Tuning the minimum direct gap of GaIn3Se3S (P3m1) by biaxial strain in the (0001) plane

Question: at which biaxial strain in the (0001) plane does the minimum direct gap of GaIn3Se3S (P3m1) reach 1.77 eV, within 0.04 eV? Calculations with r2SCAN+D4 in VASP 6.6.1 are used to answer it. Structures used here had been relaxed beforehand with PBE+D3(BJ). Only the following settings can be checked: -4.5, -3, -1.5 and 0 %.

The first run, at -3 %, gives 1.47 eV. A second point is needed to find the direction, as the value is too low. At -4.5 % it is 1.75 eV. The result meets the target (1.77 eV) within tolerance. Search complete.